This page records a search among 13 crystals that contain carbon for a minimum direct gap of 4.512 eV, with a tolerance of 0.200 eV. Each candidate is calculated in turn with PBE+D3 in Quantum ESPRESSO. The volume per atom of each candidate is already known from earlier calculations and is listed below.

| candidate | volume per atom (Å³) |
|---|---|
| NaZnCO3F (P-6m2) | 11.620 |
| SiC (zinc blende) | 10.393 |
| MgCO3 (R-3c) | 9.501 |
| CdCO3 (R-3c) | 11.827 |
| GeSiC2 (P-4m2) | 11.204 |
| ZnCO3 (R-3c) | 9.611 |
| Ge2CO2 (I-4m2) | 12.393 |
| KZnCO3F (P-6m2) | 12.890 |
| CaCO3 (R-3c) | 12.469 |
| RbZnCO3F (P-6m2) | 13.798 |
| BC2N (Pmm2) | 5.877 |
| SiC (wurtzite) | 10.392 |
| SiSnC2 (P-4m2) | 13.033 |

Previous results for crystals that contain carbon point to a trend: a larger volume per atom mostly comes with a smaller minimum direct gap. The search follows this trend. We start with NaZnCO3F, which gives 1.914 eV. Too low, then, so we look for a smaller volume per atom and pick MgCO3 (9.501 Å³). The result is 5.672 eV. The linear estimate from the last two results is a volume per atom of about 10.155 Å³. The closest remaining candidate is SiC (wurtzite), at 10.392 Å³, which gives 3.970 eV. This is below the target, so we move to a crystal with a smaller volume per atom, namely ZnCO3 (9.611 Å³), which gives 4.630 eV. This crystal is the one sought, which ends the search after four runs.